For BAs (zinc blende), the question is which pressure brings the density to 5.29 g/cm³, within 0.03 g/cm³. Runs with LDA in the unnamed plane-wave code settle it. We are restricted to the settings -2, 0, 0.9, 2.1, 4.5, 9, 15, 22.5 and 30 GPa, since these are the only ones for which calculations can be run.

The search starts at 0 GPa, where the calculation gives 5.37 g/cm³. It helps here to recall that pressure raises the density. The value obtained so far is too high, so the next run uses -2 GPa, on the side this indicates, and yields 5.30 g/cm³. With this result inside the tolerance, the search is complete. It took two runs.